Screening crystals of space group R-3m that contain carbon by density of states near the Fermi level

Among 13 crystals of space group R-3m that contain carbon, the target is a density of states near the Fermi level of 0.375 states/eV per atom to within 0.010 states/eV per atom. Calculations use LDA in GPAW and treat one candidate at a time.

The candidates and their volumes per atom, as obtained in earlier calculations, are as follows.

\begin{tabular}{lr}
\hline
candidate & volume per atom (Å³) \\
\hline
TaNbC2 & 10.7 \\
ZrHfC2 & 12.2 \\
YTaC2 & 12.5 \\
HfTaC2 & 11.3 \\
ZrWC2 & 11.0 \\
TaC & 13.0 \\
TiWC2 & 9.8 \\
PbC & 20.0 \\
TaVC2 & 9.7 \\
VMoC2 & 9.3 \\
HfWC2 & 10.9 \\
Fe2CO & 8.2 \\
TaWC2 & 10.4 \\
\hline
\end{tabular}

Earlier results for crystals of space group R-3m that contain carbon show that those with a larger volume per atom mostly have a lower density of states near the Fermi level. This guides the choice of candidates.

Candidate 1, HfWC2, yields 0.272 states/eV per atom.

Too low. Next is VMoC2, whose volume per atom is smaller at 9.3 Å³. Result: 0.545 states/eV per atom.

A straight line through the last two results puts the target at a volume per atom of about 10.3 Å³. Of the remaining crystals, TaWC2 comes nearest (10.4 Å³) and gives 0.374 states/eV per atom.

This is the crystal the search was looking for.